For Ga2HgSe4 (I-4), the strain normal to the plane depends on the biaxial strain in the (001) plane. This search finds the biaxial strain in the (001) plane that gives a strain normal to the plane of −1.8 %, within 0.2 %. The calculations are done with r2SCAN in VASP 6.6.1. The available settings are limited to -2, -1, +1 and +2 %.

Run one uses −2 %. It yields 2.2 %. The value so far is too high. Since a crystal that is stretched in a plane usually gets thinner across it, the next setting is taken from the side this points to. That setting is +1 %. It gives −1.2 %.

The change moved the value toward the target without reaching it. The next run continues in the same direction, at +2 %. It gives −2.3 %. The target of −1.8 % lies between the results for +1 % and +2 %. These two settings are neighbours in the available range. Neither result is within the tolerance. The closest is +2 %, with −2.3 %. A straight line between the two results reaches the target at about +1.5 %.

The table that follows gives all runs in the sequence in which they were carried out.

| strain (%) | normal strain (%) |
|---|---|
| −2 | 2.2 |
| 1 | −1.2 |
| 2 | −2.3 |